Target for Ir (hcp): a change in volume per atom of -2.65 %, within 0.20 %. I vary the pressure and calculate each setting with LDA in SIESTA 5.4.2. I can only run the calculations at 5, 10, 15 and 20 GPa.

First run at 20 GPa: -4.51 %. Result of the first run too low, and that run used the extreme setting at its end of the range. So I can only move one way. 10 GPa gives -2.51 %. Close enough to -2.65 %. I stop the search after two runs.